The density of states near the Fermi level of NiSb (NiAs type) as a function of biaxial strain in the (0001) plane: locating the target

We want the biaxial strain in the (0001) plane at which the density of states near the Fermi level of NiSb (NiAs type) comes to 0.584 states/eV per atom, give or take 0.005 states/eV per atom, and we are finding it with PBEsol in SIESTA. The available settings are -1, 0, +1 and +2 %, and nothing in between can be run.

The first run, at 0 %, gives 0.550 states/eV per atom. This falls short of the target, and a single run gives no direction, so we added a run at +2 %. The result is 0.606 states/eV per atom.

Following a straight line through the last two runs, the target should be near +1.2 %. At +1 %, the nearest setting available, we get 0.581 states/eV per atom. With that inside the tolerance, we can stop. The search used three runs altogether.